Using PBEsol in VASP 6.6.1, we search for the strain along [010] under uniaxial stress at which the volume per atom of Ga3AlN4 (Amm2) comes to 11.24 Å³, allowing a deviation of 0.01 Å³. The setting must come from the list -1, 0, +1 and +2 %, as these are the only values at which a run is possible.

A first calculation at -1 % returns 11.08 Å³. So far the value is too low. Given that stretching a crystal usually gives it more volume, the search turns to 0 %, where the calculation yields 11.14 Å³.

Drawing a straight line through the last two results, we expect the target at about +1.7 %. The nearest setting we can use is +2 %, which yields 11.25 Å³. With this value inside the tolerance, the search stops. It takes three runs in all.